Search for a target effective hole mass among crystals of space group Pm

The aim is to find, among 11 crystals of space group Pm, one with an effective hole mass of 0.921 mₑ to within 0.060 mₑ. Candidates are calculated one after another using WC in SIESTA. For each candidate, the band gap is known from earlier calculations and is given here.

```
candidate     band gap (eV)
Mg2Zn3Cd3O8            0.60
ZrHfGe2O8              3.00
MgZn2CdTe3Se           1.01
Mg3CdSe2S2             2.03
Ta3VO10                1.05
Mg2Zn5CdO8             1.01
MgZnCd2O4              0.55
Ti3Si3N8               1.68
Mg2Ge5SnO8             1.07
ZnCd3Se2S2             0.88
Zr2HfPb3O9             2.52
```

For crystals of space group Pm, earlier results indicate that the effective hole mass is mostly larger where the band gap is larger. This trend guides the choice.

The first candidate is MgZnCd2O4, with a calculated effective hole mass of 0.382 mₑ. Too low a result leads to Mg2Ge5SnO8, a candidate with a larger band gap (1.07 eV). The calculation gives 0.911 mₑ. In total two runs were needed to find the crystal that was looked for.